The hunt for a set mean nearest-neighbour distance among crystals that contain sulfur

The search here runs through 15 crystals that contain sulfur, looking for a mean nearest-neighbour distance of 2.57 Å within 0.02 Å. Each candidate is calculated in turn with PBEsol, using the unnamed plane-wave code. Each candidate comes with a known mean atomic mass, shown in the following table.

\begin{tabular}{lrr}
\hline
candidate & structure & mean atomic mass (u) \\
\hline
Sn4TeSe2S5 & Cm & 76.7 \\
MgZn4S4O & Imm2 & 43.0 \\
Zn2AlCuS4 & I-42m & 43.7 \\
TaNbPb2S4 & P-6m2 & 102.1 \\
NbPbS2 & P6\_3/mmc & 91.1 \\
ScTaS2 & P-6m2 & 72.5 \\
Be4HgSe4S & Imm2 & 58.5 \\
GeSb2Te2S2 & Imm2 & 90.8 \\
Gd4BiSbS4 & P4/mmm & 108.8 \\
GeSn3S8 & C2 & 57.1 \\
AuBiS2 & P-6m2 & 117.5 \\
Zn2SO & Pmc2\_1 & 44.7 \\
In4CdSb4S & R3m & 109.1 \\
Ag5PS4I2 & Amm2 & 79.4 \\
NaIn3Ag2S6 & C2/m & 64.6 \\
\hline
\end{tabular}

Previous results offer a hint for crystals that contain sulfur: where the mean atomic mass is higher, the mean nearest-neighbour distance is mostly larger too.

To begin, GeSn3S8 is calculated. Its mean nearest-neighbour distance is 2.33 Å.

Since the value is below the target, Ag5PS4I2 follows, its mean atomic mass of 79.4 u being higher. It returns 2.37 Å.

Below the target, then. Next in line is TaNbPb2S4, chosen for its higher mean atomic mass of 102.1 u, and it gives 2.56 Å.

Finally, TaNbPb2S4 hits the mark with 2.56 Å, and no further runs are needed.